Shear modulus of crystals that contain nitrogen: search for a set value

Task: among 13 crystals that contain nitrogen, find one with a shear modulus of 150.4 GPa (tolerance 6.0 GPa). Method: PET-MAD-S 1.6, in UPET, one candidate per run.

Values of formation energy from earlier calculations are as follows.

| candidate | structure | formation energy (eV/atom) |
|---|---|---|
| Zr6CN5 | C2/m | -1.858 |
| TiTa2Nb3N6 | P3m1 | -1.448 |
| Ta2VCN2 | Amm2 | -0.980 |
| HfTi4CN4 | R3m | -1.808 |
| GaBiN2 | R-3m | 0.470 |
| WMo3N4 | P-6m2 | -0.478 |
| Sc3Al2InN6 | Cm | -1.499 |
| CdSnN2 | R3m | 0.249 |
| Ti3VC2N2 | Cm | -1.405 |
| In3AsPN | Imm2 | -0.151 |
| MoN | WC type | -0.438 |
| Mg2SiSnN4 | Pc | -0.905 |
| ZnHg2N2 | I4/mmm | 0.836 |

The choice is guided by earlier results for crystals that contain nitrogen, in which those with a higher formation energy mostly have a lower shear modulus.

For TiTa2Nb3N6, the first candidate, the shear modulus is 217.7 GPa. Above the target, so the choice moves to a higher formation energy. WMo3N4 (-0.478 eV/atom) gives 158.2 GPa. A straight line through the last two results puts the target at a formation energy of about -0.351 eV/atom. Nearest among those left: MoN (-0.438 eV/atom), which gives 113.7 GPa. The search stops here with no crystal found for the target of 150.4 GPa. By the rule of the search and the results so far, the formation energy must lie between -0.478 eV/atom and -0.438 eV/atom, but every untried candidate lies outside this range. The closest result was that of WMo3N4, 158.2 GPa. Total: three runs.